## Finding a target transverse speed of sound among crystals of space group P-4m2

Our goal is a transverse speed of sound of 2.63 km/s, within 0.03 km/s, among 11 crystals of space group P-4m2. We compute the transverse speed of sound of one candidate after another with r2SCAN in GPAW 26.7.0. The mean atomic mass is known for all candidates. The table collects it.

| candidate | mean atomic mass (u) |
|---|---|
| GaAlSb2 | 85.06 |
| GaInAs2 | 83.60 |
| Al3CuAs2S2 | 44.81 |
| Al3CuAs2Te2 | 68.69 |
| Al3CuAs2Se2 | 56.53 |
| Ga2SbP | 73.05 |
| Ga2SbAs | 84.03 |
| GaAgTe2 | 108.20 |
| Li2Mg2BiAs | 57.73 |
| AlInP2 | 50.94 |
| ZnGeAs2 | 71.96 |

Earlier results for crystals of space group P-4m2 show that those with a higher mean atomic mass mostly have a lower transverse speed of sound. We use this to guide the choice.

Our first choice, GaAgTe2, yields 1.71 km/s. We need a higher value, so we choose Al3CuAs2Te2, with a lower mean atomic mass of 68.69 u. Its result is 2.75 km/s. Linear estimate: a mean atomic mass of about 73.25 u. Among the remaining crystals, Ga2SbP (73.05 u) comes nearest, and its result is 2.95 km/s. Contrary to the rule of thumb, Ga2SbP takes us further from the target. Clearly, the mean atomic mass is not all that counts. We need a lower value, so we choose GaAlSb2, with a higher mean atomic mass of 85.06 u. Its result is 2.64 km/s. The result lies within the tolerance of the target, which makes this the crystal we seek.